Using LDA in VASP 6.6.1, we calculate the formation energy of 9 crystals of space group I-4 that contain nitrogen, one at a time, until we find one at -0.259 eV/atom within 0.060 eV/atom.

Here are the values of volume per atom for the candidates, known from earlier calculations.

| candidate | volume per atom (Å³) |
|---|---|
| Ga4Sb2PN | 20.334 |
| Hf5SiN8 | 12.329 |
| Si5GeN8 | 9.733 |
| Zr5SiN8 | 12.706 |
| MgGePb2N4 | 14.843 |
| SiGe5N8 | 10.795 |
| MgSi2GeN4 | 11.164 |
| Mg2SiSnN4 | 11.936 |
| MgGeSn2N4 | 13.997 |

Among crystals of space group I-4 that contain nitrogen, a larger volume per atom usually goes with a higher formation energy, according to earlier results. This helps us decide which candidate to try next. The search opens with Zr5SiN8, whose calculated formation energy is -1.613 eV/atom. The result is below the target. We therefore move to a larger volume per atom and try Ga4Sb2PN (20.334 Å³), which gives -0.210 eV/atom. That makes this crystal the one we wanted, and the search is done.